The aim was a mean nearest-neighbour distance of 2.1356 Å for ScInO3 (R32), within 0.0020 Å, by adjusting the biaxial strain in the (0001) plane. All runs were PBE calculations in SIESTA. Bear in mind that the only settings available for runs are 0, +1, +2 and +3 %.

Starting at 0 %, I obtained 2.1235 Å. Because stretching a crystal usually moves its atoms apart, a value that is too low tells you which side of the range to search. I therefore went to +2 % and got 2.1463 Å.

Going by a straight line through the two most recent runs, the target should lie near +1.1 %. I used the nearest available setting, +1 %, which gave 2.1347 Å. This meets the target of 2.1356 Å. The answer is therefore +1 %, with 2.1347 Å, found in three runs.